Among 10 crystals of space group I-4 that contain oxygen, one is sought whose formation energy equals −2.52 eV/atom within 0.03 eV/atom. Each candidate is calculated in turn with r2SCAN+rVV10 in the unnamed code.

The table below lists the volume per atom of each candidate, taken from earlier calculations.

```
candidate,volume per atom (Å³)
Zr2GeSnO8,10.92
SrMgMoPbO6,12.31
Zr2SiGeO8,10.11
ZrHfSiGeO8,10.03
BaCaWPbO6,14.29
Hf2SiGeO8,9.96
Sc2TaBiO8,11.24
Sc2TaVO8,10.59
Sc2TaNbO8,10.79
Zr2TiGeO8,10.54
```

Earlier results for crystals of space group I-4 that contain oxygen show that those with a larger volume per atom mostly have a higher formation energy. This guides the choice of candidates.

Starting with Sc2TaBiO8, the search obtains a formation energy of −2.83 eV/atom.

This is too low, so the next candidate should have a larger volume per atom: SrMgMoPbO6, with 12.31 Å³. It gives −2.50 eV/atom.

That result is within the tolerance, so this is the crystal that was sought.